Question: at which biaxial strain in the (001) plane does the density of Sc5AlInN7 (Cm) reach 5.035 g/cm³, within 0.009 g/cm³? Calculations with r2SCAN in VASP are used to answer it. Only the following settings can be checked: -2.4, -1.6, -0.8 and 0 %.

Starting at 0 % yields 4.912 g/cm³.

The value so far is too low. Since stretching a crystal usually lowers its density, the next run moves to -1.6 %, which gives 5.032 g/cm³. That is within tolerance of the target, so the search stops here.